# Hf2CN (R-3m): Fermi velocity controlled by biaxial strain in the (11-20) plane

The question is which biaxial strain in the (11-20) plane gives Hf2CN (R-3m) a Fermi velocity of 9.32 ×10⁵ m/s, allowing 0.02 ×10⁵ m/s. It is settled by r2SCAN calculations in VASP. Of all possible settings, only 0, +1, +2 and +3 % are covered by calculations.

A first calculation at +3 % returns 8.99 ×10⁵ m/s. Too low a value at the very first setting, which lies at one end of the range, leaves settings on one side only. Of these, +1 % is tried next and gives 9.32 ×10⁵ m/s. With that, the result lies within the tolerance, and the search stops after two runs.